Crystals that contain nickel screened for longitudinal speed of sound

The task is to find which of 12 crystals that contain nickel has a longitudinal speed of sound of 4.499 km/s, within 0.060 km/s. The longitudinal speed of sound is calculated for one candidate at a time with SevenNet-0 in SevenNet.

Values of mean nearest-neighbour distance for each candidate, from earlier calculations, are listed below.

```
candidate,structure,mean nearest-neighbour distance (Å)
Co3NiCu2,C2/m,2.4812
CoNiPd4Sn2,Pmmm,2.7277
NbNi6Mo,P-6m2,2.5316
MnGaNiRh,Pmmm,2.6104
NiCu2Ir,Cm,2.5312
Fe2NiCu,R-3m,2.4941
Hf2TaNi2Si3,Cm,2.4275
VNiSiGe,Pm,2.3936
Ni3Rh,Cu3Au type,2.5554
BeAl2Ni3,P-3m1,2.3951
Ni2RhMo,P3m1,2.5692
ZrNiO3,R-3,2.0626
```

In earlier results for crystals that contain nickel, mean nearest-neighbour distance and longitudinal speed of sound mostly change in opposite directions. Candidates are chosen accordingly.

Ni2RhMo is calculated first and gives 5.787 km/s. Too high. Moving to a larger mean nearest-neighbour distance, the next run is CoNiPd4Sn2 (mean nearest-neighbour distance 2.7277 Å), with a result of 4.496 km/s. With this result the target of 4.499 km/s is met. This is the crystal sought.